**Value of pressure giving a required lattice parameter b for AlAg (Cmmm)**

Runs with PET-OMAD-S in UPET determine at which pressure the lattice parameter b of AlAg (Cmmm) comes to 4.93 Å, within 0.01 Å. Calculations can be run at 0, 2.5, 5 and 10 GPa only.

The first run, at 0 GPa, gives 4.99 Å.

So far the result is too high, and because pressure usually shortens the lattice parameters, the search moves to 2.5 GPa: 4.93 Å. This meets the target within the tolerance. The search ends after two runs.